Using MACE-MPA-0 in MACE, we work through 11 crystals of space group R3m, one at a time, in search of a shear modulus of 82.4 GPa within 2.0 GPa. The table below collects the mean nearest-neighbour distance of every candidate from earlier calculations.

```
candidate,mean nearest-neighbour distance (Å)
SrZrO2,2.164
Li4In2CoAu,2.696
ZrHf4PC4,2.340
Zn5SeS4,2.367
SiGe6Sn3,2.530
Si7GeSnC7,1.963
Be4CdTeS4,2.177
AlGaIn2Cd2O8,2.043
TiWSiC,2.235
Li3Ag2BrCl4,2.475
Al3GaIn3Sb7,2.735
```

Earlier results establish a rule that holds for crystals of space group R3m: as the mean nearest-neighbour distance rises, the shear modulus mostly falls. This rule steers the search.

The search starts at TiWSiC, whose shear modulus is 76.5 GPa.

The result is too low. A smaller mean nearest-neighbour distance points to Be4CdTeS4, with 2.177 Å, and the calculation gives 31.9 GPa.

The result for Be4CdTeS4 goes against the rule of thumb and away from the target, showing that the mean nearest-neighbour distance does not settle the question alone. We continue with Si7GeSnC7, whose mean nearest-neighbour distance is smaller at 1.963 Å, because the last result is too low. This yields 82.6 GPa.

This crystal meets the target of 82.4 GPa, and the search stops.